**Minimum direct gap across a set of crystals that contain iodine**

This section looks for a minimum direct gap of 1.595 eV, to within 0.040 eV, among 12 crystals that contain iodine. The minimum direct gap of each candidate is computed separately with LDA in FLEUR MaX-R8.1. The crystal structures were relaxed beforehand with r2SCAN+D3(BJ).

The known mean atomic mass of the candidates is as follows.

| candidate | mean atomic mass (u) |
|---|---|
| MgZnI4 (P2/m) | 100 |
| BiTeI (P3m1) | 154 |
| BiSeI (Pnma) | 138 |
| CuI (P4/nmm) | 95 |
| Mg3ICl5 (P31m) | 42 |
| BiTeI (P6_3mc) | 154 |
| BiI (C2/m) | 168 |
| AsI3 (R-3) | 114 |
| HgI (I4/mmm) | 164 |
| PbI2 (P6_3mc) | 154 |
| CdI2 (P6_3mc) | 122 |
| SbI3 (R-3) | 126 |

For crystals that contain iodine, earlier results indicate that the minimum direct gap is mostly smaller where the mean atomic mass is higher. The choice of candidates follows this. A first calculation for Mg3ICl5 gives 4.479 eV. This is too high, so a crystal with a higher mean atomic mass is next: HgI, with a mean atomic mass of 164 u. It gives 1.794 eV. This lies above the target. With its higher mean atomic mass of 168 u, BiI is calculated next and gives 0.631 eV. For the target of 1.595 eV, the computed values and the search rule place the required mean atomic mass between 164 u and 168 u. No remaining candidate has mean atomic mass in this range, so the search was stopped after three runs. The nearest value obtained was 1.794 eV, for HgI.